# The shear strain between [110] and [001] at which MgO (rock salt) reaches a desired minimum direct gap

This search asks which shear strain between [110] and [001] gives MgO (rock salt) a minimum direct gap of 4.55 eV, to within 0.02 eV. Each step is a PBEsol calculation in VASP. We can compute the crystal only at 0, +1.8, +3.6 and +5.4 %.

We start at 0 % and obtain 4.65 eV. No setting lies past the first one, and that first run gives a value that is too high. The search therefore turns to the remaining side and tries +1.8 %, which produces 4.58 eV. We continue in the same direction to +3.6 % and obtain 4.50 eV. Neither +1.8 % nor +3.6 % hits the target within the tolerance, although these neighbouring settings bracket 4.55 eV. The closest result belongs to +1.8 %, at 4.58 eV. Drawing a straight line between the two gives an estimate of about +2.5 % for where the target lies.